**Adjustment of pressure to reach a set lattice parameter a for TiCoSb (half-Heusler)**

This search determined the pressure at which the lattice parameter a of TiCoSb (half-Heusler) equalled 5.815 Å within 0.005 Å, using r2SCAN in the unnamed code. The available settings were limited to 0, 2, 4 and 6 GPa, and no runs were made at other values.

Starting at 4 GPa, the calculation returned 5.805 Å.

2 GPa was tried next and gave 5.828 Å. It had been chosen because the value was too low and because pressure usually shortens the lattice parameters. No setting met the tolerance. The target of 5.815 Å fell between the results for the neighbouring settings 2 GPa and 4 GPa, yet both missed it. 4 GPa came closest, at 5.805 Å. Linear interpolation between the two placed the target at about 3.1 GPa.